This search covers 9 crystals of space group Pm. The target effective hole mass is 1.745 mₑ, with a tolerance of 0.060 mₑ. One candidate at a time is calculated with PBE, using VASP 6.6.1. All structures had already been relaxed with PBEsol. This is a different method from the one used for the values. The table below gives the band gap for each candidate. These values come from earlier calculations.

| candidate | band gap (eV) |
|---|---|
| GaInSeS | 0.83 |
| Al5B3N8 | 3.86 |
| YAlGa2N4 | 1.34 |
| Zn4TeSe2S | 0.84 |
| ZnCd3Se2S2 | 0.75 |
| HfSiGe2O8 | 1.88 |
| GaIn2BN4 | 0.76 |
| HfSiSn2O8 | 1.99 |
| AlGaAsP | 1.17 |

Among crystals of space group Pm, a larger band gap mostly goes with a larger effective hole mass. Earlier results show this. We use it to choose the next candidate.

1. The first candidate is GaInSeS. Its effective hole mass comes out at 0.446 mₑ.
2. This is below the target. A larger band gap should help. HfSiSn2O8 has a band gap of 1.99 eV, and its result is 1.736 mₑ.

This is within the tolerance of the target. This crystal is the one we were looking for.